# A screen of point defects in crystals that contain selenium by change in volume per atom

To find which of 15 point defects in crystals that contain selenium reached a change in volume per atom of -0.79 %, within 0.10 %, candidates were calculated singly with MACE-MPA-0+D3(BJ) in MACE.

The table below shows the distance to the site's neighbours for every candidate, taken from earlier calculations.

| candidate | crystal structure | defect | mean distance to neighbours (Å) |
|---|---|---|---|
| Bi3TeSe2 | P3m1 | 8.33% Cl | 2.992 |
| Hf4TeSe7 | Pm | P-doped, cell of 24 atoms | 2.514 |
| GaInSeS | P-6m2 | P-doped, cell of 32 atoms | 2.341 |
| Mo2TeSeS2 | P3m1 | Ta-doped, −3% biaxial strain in the (0001) plane, cell of 24 atoms | 2.405 |
| Ti2Sn2SeS7 | P3m1 | Al-doped, cell of 36 atoms | 2.430 |
| HfSn2SeS5 | P3m1 | P-doped, cell of 36 atoms | 2.547 |
| W2Mo2Se3S5 | Cm | Cr-doped, cell of 24 atoms | 2.353 |
| Zn3CdSeS3 | Cm | 16.7% P | 2.378 |
| Sn4Se3S5 | P3m1 | 25% Ta | 2.528 |
| Bi5SbTe5Se4 | P3m1 | 8.33% I | 3.210 |
| Zn6TeSe3S2 | Pm | P-doped, cell of 24 atoms | 2.306 |
| Cd3SeS2 | Imm2 | Te-doped, cell of 30 atoms | 2.782 |
| ZrHfSe4 | P-3m1 | I-doped, cell of 36 atoms | 2.988 |
| ZnCdSeS | P3m1 | Sb-doped, cell of 32 atoms | 2.602 |
| Ga2SeS | P-6m2 | 25% P | 2.329 |

For point defects in crystals that contain selenium, earlier results suggested that a larger distance to the site's neighbours usually meant a larger change in volume per atom, so the search followed that lead.

The search began with P-doped GaInSeS, which gave -0.34 %. Since the value was above the target, P-doped Zn6TeSe3S2 was tried next, with a smaller distance to the site's neighbours of 2.306 Å. The result was -0.85 %. This was the crystal in question, since its value lay within the tolerance of the target.